In this exercise we ask at which pressure the mean nearest-neighbour distance of MnFeNiPt (Cmmm) reaches 2.3527 Å, within 0.0006 Å. We answer the question with LDA calculations in VASP 6.6.1. You are limited to the settings 0, 1.5, 3 and 4.5 GPa, and no runs can be made at values in between.

At 4.5 GPa, where we start, the calculation gives 2.3449 Å.

Our current result is too low, and we know that pressure usually brings the atoms closer together. This tells us which side of the range to search, and the next run, with 1.5 GPa, gives 2.3527 Å. Since the value now falls within the tolerance, no further runs are needed, and the search finishes after two runs.